Matching a desired maximum zone-centre phonon frequency without LO shift within a set of crystals of two elements

Our question is which of 12 crystals of two elements has a maximum zone-centre phonon frequency without LO shift equal to 945.83 cm⁻¹, within a tolerance of 20.00 cm⁻¹. We answer it by calculating one candidate at a time, with LDA in VASP.

For each candidate, the volume per atom is known from earlier calculations and is shown below.

| candidate | structure | volume per atom (Å³) |
|---|---|---|
| K2Se | antifluorite | 34.69 |
| MgTe | zinc blende | 32.50 |
| WSe3 | P4/mbm | 32.24 |
| Al2Ru | I4/mmm | 13.43 |
| LaGe3 | Cu3Au type | 20.64 |
| SnO2 | P4_2/nmc | 11.10 |
| TiO2 | fluorite | 8.89 |
| SiO2 | P4_2/mnm | 7.72 |
| WSi2 | P6_422 | 13.19 |
| CrC | rock salt | 8.00 |
| HfCo2 | cubic Laves | 12.52 |
| NiTe | NiAs type | 17.30 |

To choose among the candidates, we can draw on earlier results for crystals of two elements. In these, crystals with a larger volume per atom mostly have a lower maximum zone-centre phonon frequency without LO shift.

A first calculation is made for WSe3. The result is 336.94 cm⁻¹. The result falls short of the target. Following the rule of thumb, we move to a smaller volume per atom and calculate SiO2, whose volume per atom is 7.72 Å³. The result is 943.56 cm⁻¹. This crystal therefore meets the target of 945.83 cm⁻¹, and the search is complete. It took two runs.